We sought the biaxial strain in the (110) plane at which Rb2LaAgCl6 (Fm-3m) had an in-plane stress of 0.10 GPa, within 0.04 GPa, and answered the question with PET-MAD-S 1.6 in UPET. Calculations could be performed at -1.5, -0.75, +0.75 and +1.5 %, and at these settings alone.

The first run, at −1.5 %, gave −0.48 GPa.

So far the result had been too low. It is known that more stretching needs more tensile stress. The search therefore moved to +0.75 %, and this gave 0.13 GPa. The result was therefore close enough to the target of 0.10 GPa, and no further runs were made.